Which of 12 crystals of space group P4mm that contain oxygen has a minimum direct gap of 4.70 eV, within 0.10 eV? Candidates are calculated one at a time with G0W0@LDA using ABINIT. The input structures had been relaxed with PBEsol.

The table below gives the known mean atomic mass of every candidate.

\begin{tabular}{lr}
\hline
candidate & mean atomic mass (u) \\
\hline
SnPbO3 & 74.8 \\
TiGeO3 & 33.7 \\
SrHfO3 & 62.8 \\
TiPbTeO2 & 82.9 \\
SrTiO3 & 36.7 \\
BaTiO3 & 46.6 \\
SrZrO3 & 45.4 \\
CaTiO3 & 27.2 \\
TiPbSO2 & 63.8 \\
TiPbSeO2 & 73.2 \\
CaZrO3 & 35.9 \\
KNbO3 & 36.0 \\
\hline
\end{tabular}

The choice of candidate relies on earlier results for crystals of space group P4mm that contain oxygen. In those results, the minimum direct gap is mostly smaller where the mean atomic mass is higher.

1. Candidate one is SrTiO3. Its calculated minimum direct gap is 3.88 eV.
2. The last result is too low. A lower mean atomic mass should help, so CaTiO3 (27.2 u) is calculated. It gives 4.76 eV.

The result is within the tolerance of the target. This crystal is the answer, found after two runs.